Calculations with PBE in VASP serve to find the biaxial strain in the (001) plane at which the density of WMo4 (Fmmm) equals 11.612 g/cm³ within 0.020 g/cm³. Runs could be performed at -1, 0, +1 and +2 % and at no other settings.

The search starts at 0 %, which gives 11.869 g/cm³. The value so far is too high. Since stretching a crystal usually lowers its density, the next setting is +2 %, which gives 11.612 g/cm³. This falls within the tolerance, which concludes the search.